Which of 8 crystals of space group Cm has a volume per atom of 26.589 Å³, within 0.700 Å³? Calculations with LDA in CP2K answer this, one candidate at a time. Each candidate's mean atomic mass is known beforehand, as the following table shows.

```
candidate     mean atomic mass (u)
GaIn4BSb6                      106
AlGa4As3P2                      59
Ge5C7                           37
Ga5InN6                         46
Ga2Sb2Te3Se3                   100
ZnCd3Te4                       114
ScInTe3                        109
Mo3Se5S                         79
```

Earlier results for crystals of space group Cm show that those with a higher mean atomic mass mostly have a larger volume per atom as well, and this guides the choice among the candidates.

The search starts with GaIn4BSb6, and the result is 29.682 Å³. To bring the result down, a crystal with a lower mean atomic mass is chosen, namely Ga2Sb2Te3Se3 at 100 u, and it yields 26.700 Å³. That agrees with 26.589 Å³ within the tolerance, so this crystal is the one we were looking for.